## Screening crystals of space group R3m for a wanted minimum direct gap

We want to find, among 11 crystals of space group R3m, one with a minimum direct gap of 7.0 eV (within 0.2 eV). Each candidate is calculated in turn using PBE0@PBE in GPAW. For the structures themselves, a relaxation with PBE was done first, and these calculations start from it. Here is the mean atomic mass of every candidate, which is already available.

| candidate | mean atomic mass (u) |
|---|---|
| MgPbSeS | 85.63 |
| Na2ZrAlBO6 | 24.64 |
| GaInAsP | 72.61 |
| K2ZrAlBO6 | 27.56 |
| SrCaPt3O8 | 64.69 |
| Zr4SeS7 | 55.69 |
| MgCdTeS | 74.09 |
| Li2ZrAlBO6 | 21.72 |
| BiSb | 165.37 |
| NaHClF | 19.61 |
| GaAlN2 | 31.18 |

For crystals of space group R3m, earlier results show that those with a higher mean atomic mass mostly have a smaller minimum direct gap. That helps decide which candidate to try next. I started with GaAlN2, whose minimum direct gap comes out as 4.4 eV. That falls short, so the next candidate is NaHClF, with a lower mean atomic mass of 19.61 u. Its result is 6.9 eV. So this is the one, and the search ends after two runs.